The question is at which strain along [001] under uniaxial stress the volume per atom of AlInAsP (Pmm2) reaches 24.144 Å³, within 0.020 Å³. I answered it with calculations using PBEsol in VASP 6.6.1. The available runs are at -1.5, 0, +1.5 and +3 %, and computing at any other setting was not possible.

Starting at 0 %, the result is 24.025 Å³. Given that stretching a crystal usually gives it more volume and that the result is too low, +1.5 % is next. That run returned 24.139 Å³. Close enough: the result is within tolerance, and two runs were needed in total.